We search for the strain along [1-100] under uniaxial stress that sets the density of GdCuSn (P6_3mc) to 8.35 g/cm³ within 0.01 g/cm³. Each run uses PBE in VASP. Calculations are available only at -1, 0, +1 and +2 %.

At -1 %, the first calculation yields 8.45 g/cm³.

The result to date is too high. The next step follows from the fact that stretching a crystal usually lowers its density. Setting +1 % gives 8.38 g/cm³.

A linear estimate places the target near +1.9 %. The closest available setting is +2 %. The run gives 8.35 g/cm³.

This agrees with the target within the tolerance, and the search ends.